## Which of the crystals of space group R3m has the band gap I am after

Target: a band gap of 2.251 eV, within 0.090 eV, among 11 crystals of space group R3m. Calculations are WC in Elk, one candidate per run. The crystal structures had been relaxed with r2SCAN before these calculations.

The mean atomic mass is already known for every candidate and is listed below.

| candidate | mean atomic mass (u) |
|---|---|
| CuSiAsS | 50 |
| KNbS3 | 46 |
| KNbO3 | 36 |
| BiSb | 165 |
| CuSiSbS | 61 |
| KNbSe3 | 74 |
| In2AsP | 84 |
| In2SbAs | 107 |
| GaAlSb2 | 85 |
| GaAlAs2 | 62 |
| BaTiO3 | 47 |

Earlier results for crystals of space group R3m show that those with a higher mean atomic mass mostly have a smaller band gap. I use this to choose the next candidate.

1. First run: BiSb, with a band gap of 0.000 eV.
2. Too low. I moved to KNbSe3, whose mean atomic mass is lower (74 u), and got 0.147 eV.
3. The result is below the target, so I picked KNbS3, with a lower mean atomic mass of 46 u. Result: 0.479 eV.
4. To bring the value up I chose KNbO3, whose mean atomic mass of 36 u is lower. Its result is 2.289 eV.

Good enough: this crystal meets the target, and it took four runs.